The question here is which pressure gives Ti2CS2 (I4/mmm) a lattice parameter a of 4.0224 Å, to within 0.0020 Å. Calculations with PBE+D3(BJ), run in VASP, are used to answer it. Within this protocol, a run can be made at each of 0, 2, 4, 6 and 8 GPa, and at no setting outside this list.

We begin at 0 GPa, which yields 4.0484 Å. So far the result is too high. It is known that pressure usually shortens the lattice parameters. The search therefore continues with 2 GPa, and the calculation returns 4.0388 Å.

Assuming a straight-line dependence through the last two runs, the target would be met at about 5.4 GPa. At 6 GPa, the nearest available setting, the result is 4.0215 Å. The deviation from the target is now within the tolerance. The search therefore ends after three runs.